Finding a crystal with a set formation energy among crystals of space group P2_1

Search over 10 crystals of space group P2_1 for a formation energy of 0.21 eV/atom, to within 0.05 eV/atom. Calculations: LDA in CP2K, one crystal at a time.

Mean nearest-neighbour distance for each candidate, from earlier calculations:

```
candidate  mean nearest-neighbour distance (Å)
ScGaInN3                                  2.00
Ge5Sn                                     2.48
AlGaInN3                                  1.93
SiGe5                                     2.42
Mg2SiGeN4                                 1.84
Si3GeC2                                   1.97
ZnTeH4N2                                  1.36
Zn2SiGeN4                                 1.82
SiGeN2O                                   1.68
Ge5Pb                                     2.49
```

For crystals of space group P2_1, a larger mean nearest-neighbour distance has mostly gone with a higher formation energy in earlier results. This guides the choice here. First candidate: ScGaInN3, formation energy −0.99 eV/atom. That is below the target. Moved to a larger mean nearest-neighbour distance with Ge5Pb, at 2.49 Å. Result: 0.19 eV/atom. Match found: this is the crystal that was looked for. Search closed.